## Which of the crystals that contain niobium has the wanted density of states near the Fermi level?

Our goal is a density of states near the Fermi level of 0.887 states/eV per atom, within 0.010 states/eV per atom, among 9 crystals that contain niobium. We compute the density of states near the Fermi level of one candidate after another with LDA in ABINIT. PBEsol supplies the relaxed structures on which these calculations rest.

Below we list the mean atomic mass of the candidates, known beforehand.

```
candidate	structure	mean atomic mass (u)
NbAs	rock salt	83.9
TiNbCN	P3m1	41.7
NbC	rock salt	52.5
TiNbN2	P4/mmm	42.2
NbB	Cmcm	51.9
Zr2TaNbSi4	Pmmm	71.1
NbCrCN	P3m1	42.7
NbN	rock salt	53.5
NbP	rock salt	61.9
```

Earlier results for crystals that contain niobium show that those with a higher mean atomic mass mostly have a higher density of states near the Fermi level. We use this to guide the choice.

1. We start with TiNbN2, whose density of states near the Fermi level comes out at 0.433 states/eV per atom.
2. The result falls short, so we pick Zr2TaNbSi4, whose mean atomic mass is higher at 71.1 u. We obtain 0.539 states/eV per atom.
3. That is too low, so we turn to a crystal with a higher mean atomic mass: NbAs, with 83.9 u. It gives 0.882 states/eV per atom.

So this is the crystal we want. The search takes three runs in total.